**Matching a set formation energy within crystals that contain tungsten**

For 12 crystals that contain tungsten, the question is which one has a formation energy of -0.48 eV/atom, give or take 0.03 eV/atom. The formation energy of each candidate is calculated in turn with PBE in CP2K.

Earlier calculations give the volume per atom for every candidate, as listed here.

| candidate | structure | volume per atom (Å³) |
|---|---|---|
| NbAlWC | P-6m2 | 13.9 |
| Cr2WB3 | Cmcm | 9.1 |
| HfVWC3 | P3m1 | 10.5 |
| PtWGe2 | Heusler | 15.5 |
| HfWSi | Ima2 | 16.4 |
| Ta2Nb2WSi5 | R-3m | 16.8 |
| NiW3 | Fm-3m | 14.9 |
| Ti2WMoSi4 | Pmm2 | 14.8 |
| AlInCu2W4O16 | C2 | 11.5 |
| WMo2C3 | P-6m2 | 10.5 |
| WGe | WC type | 16.2 |
| AlW2Mo | Imm2 | 15.7 |

The choice of candidates follows a pattern seen in earlier results for crystals that contain tungsten: a larger volume per atom mostly comes with a higher formation energy.

Starting with WMo2C3, the calculation gives -0.21 eV/atom. That is too high, so a crystal with a smaller volume per atom comes next: Cr2WB3, with 9.1 Å³. It gives -0.46 eV/atom. That makes it the crystal sought, and the search stops after two runs.